At which pressure does the mean nearest-neighbour distance of ZrTiSi2 (Pmm2) reach 2.6028 Å, within 0.0020 Å? We answer this with PET-MAD-S 1.6 calculations in UPET. Runs are possible only at 0, 3, 6 and 9 GPa, so the answer is limited to these settings.

Starting from 0 GPa, the calculation returns 2.6375 Å. So far the result is too high. It is known that pressure usually brings the atoms closer together. This points to 6 GPa as the next setting, which yields 2.6103 Å.

A linear estimate from the last two runs puts the target near 7.7 GPa. We run at 9 GPa, the closest available setting, and obtain 2.6017 Å. The result is close enough to 2.6028 Å, and no further runs are needed.